A search over the biaxial strain in the (0001) plane for a target volume per atom of AlGa3InP5 (R3m)

The question is this. At which biaxial strain in the (0001) plane does the volume per atom of AlGa3InP5 (R3m) reach 21.9 Å³, within 0.1 Å³? Calculations with r2SCAN in the unnamed plane-wave code will answer it. Only the settings 0, +0.75, +1.5 and +2.25 % can be computed. Values between them are not available.

The search starts at 0 %, which gives 21.4 Å³. The current value is too low. We recall that stretching a crystal usually gives it more volume. This points to +0.75 % as the next setting, and the calculation gives 21.6 Å³. Progress was made, but not enough. Moving further, to +1.5 %, we obtain 21.9 Å³. This is within the tolerance. No further run is needed.

The runs described so far are gathered in the table below, in their original order.

| strain (%) | volume per atom (Å³) |
|---|---|
| 0 | 21.4 |
| 0.75 | 21.6 |
| 1.5 | 21.9 |